For FeNi (P4/mmm), the net spin moment per atom is to reach 1.776 μB, within 0.004 μB. The thickness of a film with (110) faces needed for this is found with r2SCAN calculations in VASP. The structures used here come from an earlier relaxation with PBEsol. Runs are available only at 3.5, 5.2, 7 and 8.7 Å.

A first run is made at 7 Å. The result is 1.784 μB.

The value is too high. The direction is not yet known. A second run at 8.7 Å gives 1.775 μB. This is within the tolerance. The search ends here.